The question is at which pressure the volume per atom of HfB2 (P6/mmm) comes to 9.41 Å³, within 0.02 Å³. It is settled by PBEsol calculations run in Quantum ESPRESSO 7.5. We can run at 0, 2.5, 5 and 10 GPa, nothing in between.

Run one is at 0 GPa and gives 9.76 Å³. Current result too high, and pressure lowers the volume per atom, so the search moves to 2.5 GPa. Result: 9.67 Å³. By a straight line through the last two points, the target lies at about 9.7 GPa. The run at 10 GPa, the closest setting available, gives 9.42 Å³. Close enough to 9.41 Å³, and the search stops here.